In this section I look for the biaxial strain in its plane that brings the minimum direct gap of GaTe (single layer) to 2.546 eV, within 0.030 eV, with calculations done in VASP 6.6.1 at the r2SCAN+rVV10 level. For the structures, I used geometries that had been relaxed earlier with r2SCAN. Only the settings -2, -1, 0, +1 and +2 % were available for the runs.

The first run, at −1 %, gives 2.473 eV. Because the value is too low and the direction is not yet known, the next run was made at +1 %, and it gives 1.990 eV. Since the last change moved the value away from the target, I went to the other side instead, to −2 %, where the result is 2.607 eV. Neither −2 % nor −1 % meets the tolerance, although the target of 2.546 eV lies between their results and the two settings are neighbours. The closest result is 2.607 eV, from −2 %. Drawing a straight line between both results gives about −1.5 % for the target.

Every run described in this section appears in the table below, ordered from first to last.

| strain (%) | minimum direct gap (eV) |
|---|---|
| −1 | 2.473 |
| 1 | 1.990 |
| −2 | 2.607 |